The pressure is to be found at which MoS2 (R3m) has a volume per atom of 17.385 Å³, within 0.030 Å³. Calculations are done with MACE-MPA-0+D3(BJ) in MACE. The available settings are limited to 0, 0.5, 1 and 2 GPa.

First, 0 GPa is tried, giving 17.511 Å³. The value so far is too high. Since pressure lowers the volume per atom, 1 GPa was run next. It gave 17.229 Å³. A straight line through the two latest results meets the target at about 0.45 GPa. The setting 0.5 GPa is taken as nearest and gives 17.364 Å³. The target is reached within the tolerance, and the search is stopped.